The maximum zone-centre vibration frequency of ZnTe (zinc blende) is to be brought to 279 cm⁻¹, within 3 cm⁻¹, by choosing the share of Te replaced by Se. The calculations use LAMMPS with Stillinger-Weber. Calculations can be done at 0, 25, 50, 75 and 100 % and at no other setting.

A first calculation at 75 % yields 323 cm⁻¹. This is too high, and one run does not show which way to go, so a second run is made at 25 %. It gives 302 cm⁻¹. Moving in the same direction, since the last step did not go far enough, the next run at 0 % yields 280 cm⁻¹. This agrees with 279 cm⁻¹ to within the tolerance, and the search is complete.